The task is to find, among 11 crystals that contain yttrium, one with a volume per atom of 13.5 Å³, to within 0.9 Å³. Each candidate is calculated separately with PBE in the unnamed code.

The mean atomic mass of each candidate is already known and is listed in the table below.

```
candidate    structure  mean atomic mass (u)
NaY3            I4/mmm                    72
YAl3N4          P4/mmm                    28
Y2AlN3           P-3m1                    41
Y3W         Cu3Au type                   113
Li3YPdIr3         R-3m                    99
Y2ZnB4          P4/mmm                    41
YCuBP           P4/mmm                    49
YC12             P-31m                    18
Sr2Y            P6/mmm                    88
Y2Te            I4/mmm                   102
YTl2       cubic Laves                   166
```

For crystals that contain yttrium, previous results suggest a simple guide: where the mean atomic mass is higher, the volume per atom is mostly larger as well. The candidates are picked with this in mind. The search starts with Li3YPdIr3, which gives 15.2 Å³. Since the result lies above the target, we turn to a crystal with a lower mean atomic mass. This is Sr2Y, at 88 u, and it gives 43.4 Å³. Contrary to the rule of thumb, Sr2Y takes the value further from the target. Clearly the mean atomic mass is not the only factor, and we go on. Since the result lies above the target, we turn to a crystal with a lower mean atomic mass. This is YC12, at 18 u, and it gives 11.0 Å³. A linear estimate through the last two results gives a mean atomic mass of about 23 u. Next is YAl3N4, with 28 u, the closest among the remaining candidates. The result is 10.5 Å³. The rule of thumb fails for YAl3N4, whose result lies further from the target. Something besides the mean atomic mass plays a part, and the search continues. Since the result lies below the target, we turn to a crystal with a higher mean atomic mass. This is Y2AlN3, at 41 u, and it gives 12.7 Å³. This is close enough to 13.5 Å³, so this crystal is the answer to the search.